The biaxial strain in the (001) plane needed for a chosen volume per atom in Sn4TeSe2S (Pmm2)

Target: a volume per atom of 26.18 Å³ for Sn4TeSe2S (Pmm2), with a tolerance of 0.07 Å³. We vary the biaxial strain in the (001) plane and calculate each case with PBEsol in GPAW. The available runs are at -2, -1, 0, +1 and +2 % only.

Run one, at 0 %: 26.83 Å³. The current value is too high, and stretching a crystal usually gives it more volume. So the next run uses -2 %. The result is 26.16 Å³.

The result matches 26.18 Å³ within the tolerance, which ends the search after two runs. An interpolation between the runs puts the exact target, 26.18 Å³, near -1.94 %.